Our task is to find the pressure at which Al3Tl3SbAs2P3 (P31m) has a volume per atom of 23.6 Å³, within 0.1 Å³. We shall do this by running PET-MAD-S 1.6 calculations in UPET. We are limited to a fixed set of settings here, namely 0, 2, 4 and 8 GPa, so no other values can be chosen.

Starting at 0 GPa, we obtain 26.2 Å³.

With the value currently too high, we can use the fact that pressure lowers the volume per atom. This points us to 4 GPa, which gives 24.7 Å³.

Using a linear estimate based on the last two runs, the target should lie at about 6.9 GPa. We try 8 GPa, the nearest available setting, which gives 23.6 Å³.

This is near enough to 23.6 Å³, so we stop after three runs.